The target is an electron affinity of 0.7 eV, with a tolerance of 0.1 eV. We compute candidates from 13 films with (11-20) faces one after the other, using AM05 in SIESTA 5.4.2. A relaxation with PBEsol precedes these calculations and fixes the structures.

For each candidate, the band gap is known from earlier calculations. The table lists these values.

| candidate | crystal structure | film | band gap (eV) |
|---|---|---|---|
| ScZn2Te3H(11-20) | P-6m2 | 3.9 Å | 0.814 |
| CdSnO3(11-20) | R-3 | 11.0 Å | 1.106 |
| Al2GaIn2As5(11-20) | R3m | 8.3 Å | 1.164 |
| Si3Ge2C(11-20) | P3m1 | 3.6 Å | 0.532 |
| GeSn4Te4Se(11-20) | R3m | 4.3 Å | 0.771 |
| Ge2SnSe3(11-20) | P3m1 | 6.0 Å | 0.524 |
| AlWN2(11-20) | P3m1 | 5.9 Å | 0.339 |
| GaInSbAs(11-20) | P3m1 | 6.4 Å | 0.416 |
| Ga3AlN4(11-20) | P3m1 | 7.9 Å | 2.036 |
| K5Br2Cl3(11-20) | R-3m | 6.8 Å | 4.410 |
| YInTeSe(11-20) | R3m | 6.3 Å | 1.134 |
| LuYO3(11-20) | P6_3/mmc | 3.6 Å | 3.431 |
| GaIn2Sb3(11-20) | P3m1 | 4.5 Å | 1.179 |

Among films with (11-20) faces, a larger band gap has mostly gone together with a smaller electron affinity in earlier results, and the search makes use of this. The first candidate is YInTeSe(11-20), and its electron affinity comes out as 3.0 eV. The result lies above the target. We move to a larger band gap and choose LuYO3(11-20) (3.431 eV), which yields 1.5 eV. Too high. Next comes K5Br2Cl3(11-20), with a larger band gap of 4.410 eV. We obtain 0.7 eV. That is within the tolerance, so the search has found its crystal.